This search targets a density of 5.408 g/cm³, within 0.020 g/cm³, for CdCu2SiTe4 (Aem2). The variable is the share of Te replaced by Se, and PET-MAD-S 1.6 calculations in UPET supply each value. We restrict the runs to 0, 12.5, 62.5, 87.5 and 100 %, and no intermediate settings are computed.

At 100 %, the first calculation yields 5.299 g/cm³. The initial run, at the extreme setting, undershoots. Since nothing lies further out, the search continues inward with 87.5 %, which returns 5.366 g/cm³.

Still short of the target after a step in the right direction, the search proceeds to 62.5 % and finds 5.475 g/cm³. The neighbouring settings 62.5 % and 87.5 % give results on either side of 5.408 g/cm³, but neither falls within the tolerance. The closer of the two is 87.5 %, with 5.366 g/cm³. A straight line between the two results reaches the target at about 78 %.